The aim is a Debye temperature of 338.5 K (within 20.0 K) among 17 crystals of three elements. PET-MAD-S 1.6 calculations in UPET treat one candidate at a time.

The mean atomic mass of each candidate is already known and listed below.

```
candidate  structure  mean atomic mass (u)
Ta4As3P           C2                   122
Al4PN3         P-43m                    23
HfVB2         Pmc2_1                    63
Ge4TeS3        Pm-3m                    64
Hf2TaC3        P-3m1                    96
NbGaN2          P3m1                    48
ZrTiSi2         Cmmm                    49
Ge4Te3Se        C2/m                    94
ZrWO4             Pc                    57
TaW2Mo          Pmmm                   161
Sn3PbF8        Pm-3m                    60
Na2AuSn        F-43m                    90
Ta3NbN5           Cm                    78
Al2PN            R3m                    25
Zr2Mo3N5       P-6m2                    54
Mg3ZnSe4        R-3m                    57
V2W3N5         P-6m2                    72
```

Among crystals of three elements, a higher mean atomic mass has mostly gone with a lower Debye temperature in earlier results. The choice of candidates follows this trend.

First in line is Zr2Mo3N5, with a Debye temperature of 597.2 K. Since the value is too high, Hf2TaC3 is tried next, having a higher mean atomic mass of 96 u. It yields 504.1 K. Next is Ta4As3P, whose mean atomic mass of 122 u is higher. Its result is 366.7 K. A higher mean atomic mass is needed, and TaW2Mo (161 u) is calculated next, returning 319.8 K. TaW2Mo meets the target with 319.8 K, after four runs.